Searching over the pressure for a target electronic permittivity in MgCl2 (R-3m)

For MgCl2 (R-3m), which pressure gives an electronic permittivity of 3.018, to within 0.010? Calculations with PBE+D3(BJ), run in VASP 6.6.1, will tell us. Calculations are possible at 0, 1, 2 and 4 GPa, but not at any setting in between.

We start at 0 GPa, which gives 2.871. At the extreme setting the value is too low. With no setting further out to try, the search has to continue on the opposite side, and 2 GPa is the next candidate. Its result is 3.023. That is within the tolerance, so the search finishes after two runs. If we interpolate between the runs, exactly 3.018 corresponds to about 1.93 GPa.